Finding the thickness of a film with (110) faces that gives ThSiO4 (I4_1/amd) the wanted electron affinity

For ThSiO4 (I4_1/amd) I looked for the thickness of a film with (110) faces that gives an electron affinity of 2.535 eV, accepting a deviation of up to 0.010 eV. The calculations were done with r2SCAN+SOC in the unnamed plane-wave code. All structures used here had already been relaxed with r2SCAN. Runs are available only at 5, 7.6, 10.1 and 12.6 Å.

At 7.6 Å the result is 2.626 eV. This is above the target, but one run alone does not show the trend. The second run, at 10.1 Å, gives 2.541 eV. This value is acceptable, and I stopped the search.